We sought to identify which of 8 crystals with the antifluorite structure has an electron–phonon coupling constant of 0.33, to within 0.01, by calculating the electron–phonon coupling constant of one candidate at a time with PBEsol in the unnamed plane-wave code.

Earlier calculations provide the Drude plasma energy of each candidate. These are collected in the following table.

```
candidate  Drude plasma energy (eV)
Co2P                            5.8
In2Au                           7.4
In2Ag                           8.0
Ga2Pt                           8.3
Rh2P                            6.8
Al2Au                           7.6
Al2Cu                           8.0
In2Rh                           7.1
```

In previous work on crystals with the antifluorite structure, crystals with a higher Drude plasma energy were found for the most part to have a larger electron–phonon coupling constant. This observation informed the order in which candidates were examined. The search started with Co2P, yielding 0.16. With the result below the target, the search moved to Rh2P, whose Drude plasma energy is higher at 6.8 eV, and obtained 0.18. Since the value was too low, Al2Au was calculated next, its Drude plasma energy of 7.6 eV being higher. The result was 0.33. This crystal thus satisfies the target of 0.33 and concludes the search.